### Which of the silicon-doped crystals has the wanted substitution energy?

To find which of 10 silicon-doped crystals has a substitution energy of 0.56 eV within 0.10 eV, we run PBE calculations in VASP 6.6.1, one candidate at a time.

From earlier calculations, we have the following values of change in volume per atom for the candidates.

\begin{tabular}{lrrr}
\hline
candidate & crystal structure & defect & change in volume (\%) \\
\hline
Sc3GaN4 & Pmm2 & Si-doped, cell of 32 atoms & -0.470 \\
Ga3SbAs2 & P3m1 & Si-doped, cell of 36 atoms & -1.849 \\
B6As & R-3m & Si-doped, cell of 28 atoms & 3.901 \\
TiNb2C3 & Immm & Si-doped, cell of 30 atoms & 3.380 \\
B6P & R-3m & Si-doped, cell of 28 atoms & 4.159 \\
Ga4Sb3As & R3m & Si-doped, cell of 32 atoms & -0.573 \\
AlIn & R-3m & Si-doped, cell of 32 atoms & -1.681 \\
ScBSe3 & I-4m2 & Si-doped, −1.5\% biaxial strain in the (001) plane, cell of 25 atoms & 2.402 \\
Al3InAs2P2 & Pm & Si-doped, +2.4\% biaxial strain in the (001) plane, cell of 32 atoms & 0.115 \\
AlGa2AsP2 & P3m1 & Si-doped, cell of 24 atoms & 0.970 \\
\hline
\end{tabular}

Earlier work on silicon-doped crystals suggests a helpful rule for them: where the change in volume per atom is larger, the substitution energy is mostly higher as well. This guides the choice. The search opens with Si-doped Al3InAs2P2, and its substitution energy is 1.96 eV. Too high, so a smaller change in volume per atom is called for. The next choice is Si-doped Ga3SbAs2, at -1.849 %, and it yields 0.47 eV. So this crystal is the one sought, found in two runs.